The question is which of 13 crystals of space group Pmn2_1 reaches a minimum direct gap of 1.01 eV, give or take 0.10 eV. Each candidate gets its own PBEsol calculation in Quantum ESPRESSO. For each candidate, the mean nearest-neighbour distance is already known from earlier calculations, as shown in the table.

```
candidate  mean nearest-neighbour distance (Å)
CuAgSb2O4                                2.048
GaHO2                                    1.381
CdPbS2                                   2.691
Zn2TeSe                                  2.484
FeSeS                                    2.244
InAlSb2                                  2.694
B2PN                                     1.673
HfTiO4                                   1.884
AlHO2                                    1.363
FeTeS                                    2.332
TiSnO4                                   1.988
AgAsF4                                   2.068
OsSnSe                                   2.496
```

Here's a helpful pattern: among crystals of space group Pmn2_1, the mean nearest-neighbour distance and the minimum direct gap tend to move in opposite directions. A larger mean nearest-neighbour distance mostly means a smaller minimum direct gap.

First up is FeTeS: 0.38 eV. Since the result is below the target, we pick FeSeS with its smaller mean nearest-neighbour distance of 2.244 Å. That gives 1.05 eV. That's within the tolerance of the target, so we have found our crystal.